At which biaxial strain in the (010) plane does the maximum zone-centre phonon frequency without LO shift of SnPbO3 (Amm2) come to 632.8 cm⁻¹, within 1.0 cm⁻¹? We determine this with PET-MAD-S 1.6 in UPET. The available settings are 0, +0.75, +1.5 and +2.25 %, and no others.

Our first run uses +2.25 % and returns 629.2 cm⁻¹. A first result below the target at the outermost setting leaves only one direction open. The search therefore turns to +1.5 % and finds 633.4 cm⁻¹. The result meets the target within the tolerance, and the search stops after two runs.